Which of 10 crystals of space group P3m1 that contain arsenic has a minimum direct gap of 0.726 eV, within 0.050 eV? The minimum direct gap is calculated with PBEsol in SIESTA 5.4.2 for one candidate at a time. The structures used here had been relaxed beforehand with r2SCAN. The following table gives the known mean atomic mass of each candidate.

```
candidate    mean atomic mass (u)
Al2Ga4As3P3                    54
AlIn3As3P                      78
In3AsP2                        80
Al5GaAs3P3                     44
AlGaInAs3                      73
Al2Ga6AsP7                     48
Al5GaAs6                       55
Ga3AlAs4                       67
GaAlAs2                        62
LuMgCuAs2                      83
```

Among crystals of space group P3m1 that contain arsenic, a higher mean atomic mass has mostly gone with a smaller minimum direct gap in earlier results, and this guides the search. To begin with, In3AsP2 is calculated and yields 0.224 eV. The value falls short, so the choice falls on a lower mean atomic mass: Ga3AlAs4 (67 u) yields 0.714 eV. Since this is within the tolerance of the target value, this crystal is the one that was looked for, found after two runs.